## Finding the strain along [11-20] under uniaxial stress that gives MgCdSeS (R3m) the volume per atom we want

We want the strain along [11-20] under uniaxial stress at which the volume per atom of MgCdSeS (R3m) reaches 25.548 Å³, within 0.007 Å³, and we find it with PET-OMat-S+D3(BJ) calculations in UPET 0.3.1. Here the calculations cover 0, +0.75, +1.5 and +2.25 % and no other settings.

We begin with 0 %, which gives 25.451 Å³. Right now we are too low. Here the physics helps: stretching a crystal usually gives it more volume. That points us to +1.5 %, which gives 25.544 Å³. That falls inside the tolerance around the target, and we are done after two runs.